# Selecting from films with (11-20) faces by surface energy

Which of 15 films with (11-20) faces has a surface energy of 0.47 J/m², within 0.04 J/m²? We calculate the surface energy for one candidate at a time, with PET-OMAD-S+D3(BJ) in UPET. The table below shows the mean nearest-neighbour distance for each candidate, taken from earlier calculations.

| candidate | crystal structure | film | mean nearest-neighbour distance (Å) |
|---|---|---|---|
| Cd2PI(11-20) | P3m1 | 4.3 Å | 2.53 |
| LaYO3(11-20) | P3m1 | 3.8 Å | 2.17 |
| AlB2P3(11-20) | P3m1 | 6.8 Å | 1.98 |
| In5SbAs4(11-20) | R3m | 8.7 Å | 2.63 |
| GaP(11-20) | wurtzite | 5.7 Å | 2.32 |
| Zn2SeS(11-20) | P3m1 | 3.9 Å | 2.28 |
| Al4InP5(11-20) | R3m | 3.9 Å | 2.32 |
| Zn4CdS5(11-20) | R3m | 5.8 Å | 2.28 |
| GaInO3(11-20) | R3c | 7.9 Å | 1.95 |
| MgZn2SeS2(11-20) | P3m1 | 3.9 Å | 2.28 |
| GaAlAs2(11-20) | R3m | 10.1 Å | 2.42 |
| Ga2InAs2P(11-20) | P3m1 | 4.0 Å | 2.39 |
| GaAlP2(11-20) | P3m1 | 5.7 Å | 2.32 |
| ZnBeCdSe3(11-20) | P3m1 | 5.9 Å | 2.32 |
| Zn4CdTe2Se3(11-20) | R3m | 8.3 Å | 2.47 |

Among films with (11-20) faces, a larger mean nearest-neighbour distance mostly goes with a lower surface energy, as earlier results show. This guides our next pick.

The first candidate is Ga2InAs2P(11-20). Its surface energy comes out as 0.76 J/m². We need a lower value, so we move to a larger mean nearest-neighbour distance. Zn4CdTe2Se3(11-20) has 2.47 Å and gives 0.49 J/m². This is within the tolerance of the target, and the search stops after two runs.